Biaxial strain in the (001) plane needed for a chosen mean nearest-neighbour distance in GaP (zinc blende)

Which biaxial strain in the (001) plane brings the mean nearest-neighbour distance of GaP (zinc blende) to 2.393 Å? We accept results within 0.001 Å. Each run is done with ABINIT at the PBE level. Runs can be done at -0.8, 0, +0.8 and +1.6 % and nowhere else. Any answer has to come from one of these settings.

Starting point: 0 %. This gives 2.385 Å.

The last result is too low. The relevant physics is that stretching a crystal usually moves its atoms apart. +1.6 % lies on the side this suggests. Its result is 2.400 Å.

A linear estimate from the last two points puts the target near +0.85 %. We run +0.8 %, the closest setting. It gives 2.393 Å.

This value is close enough to the target of 2.393 Å. The search took three runs.